Screening crystals that contain phosphorus for a target maximum zone-centre phonon frequency without LO shift

Which of 13 crystals that contain phosphorus has a maximum zone-centre phonon frequency without LO shift of 322 cm⁻¹ (tolerance 3 cm⁻¹)? Candidates are evaluated sequentially with GFN1-xTB in tblite. Previously calculated bulk moduli for all candidates are as follows.

\begin{tabular}{lr}
\hline
candidate & bulk modulus (GPa) \\
\hline
Al3In2AsP4 (R3m) & 66.8 \\
Al5As4P (R3m) & 68.0 \\
In3AsP2 (Imm2) & 62.3 \\
AlGa2As2P (I-4m2) & 62.4 \\
In8AsP7 (R3) & 66.7 \\
Ga8Sb2As3P3 (Pm) & 60.8 \\
In3AsP2 (Cc) & 62.6 \\
Al6P5N (C222) & 72.1 \\
AlGa2In3P6 (Cm) & 70.2 \\
GaAlP2 (R3m) & 68.4 \\
Al2AsP (F-43m) & 68.9 \\
Al3GaInP5 (R3m) & 70.0 \\
B4PN3 (Cm) & 287.2 \\
\hline
\end{tabular}

Among crystals that contain phosphorus, previous calculations indicate that those with a higher bulk modulus mostly have a higher maximum zone-centre phonon frequency without LO shift, which is used to select the next candidate. Starting with B4PN3, the maximum zone-centre phonon frequency without LO shift is 1053 cm⁻¹. Since the result is too high, the next candidate has a lower bulk modulus. Ga8Sb2As3P3, with 60.8 GPa, gives 323 cm⁻¹. This is the crystal that was sought, and the search ends.